## Selection of a crystal from crystals with the antifluorite structure that contain tin for a set formation energy

The aim was to find which of 8 crystals with the antifluorite structure that contain tin had a formation energy of -0.1822 eV/atom, within 0.0300 eV/atom. The formation energy was calculated with PBE in VASP 6.6.1 for one candidate at a time. For each candidate, the volume per atom obtained in earlier calculations is listed in the table that follows.

| candidate | volume per atom (Å³) |
|---|---|
| Ca2Sn | 36.2 |
| Al2Sn | 25.1 |
| Mg2Sn | 26.3 |
| In2Sn | 32.0 |
| Hg2Sn | 29.8 |
| Be2Sn | 16.4 |
| Si2Sn | 23.5 |
| Ag2Sn | 23.4 |

Earlier work on crystals with the antifluorite structure that contain tin had shown a general tendency for a larger volume per atom to accompany a lower formation energy, and the search followed this tendency.

1. The first candidate was Be2Sn, whose formation energy came out as 0.5503 eV/atom.
2. Being too high, the result led to the choice of Mg2Sn, a crystal with a larger volume per atom of 26.3 Å³, which yielded -0.1918 eV/atom.

This result identified the crystal that had been sought, after two runs.